We ask at which biaxial strain in the (111) plane the density of SrS (rock salt) reaches 3.61 g/cm³, within 0.01 g/cm³. We answer this with PBEsol calculations in Quantum ESPRESSO 7.5. Calculations are available only at 0, +1.5, +3 and +4.5 %.

Our first run uses +1.5 % and returns 3.67 g/cm³. The result to date is too high. The next step follows from the fact that stretching a crystal usually lowers its density. Setting +3 % gives 3.61 g/cm³. This is within the tolerance, so no further run is needed.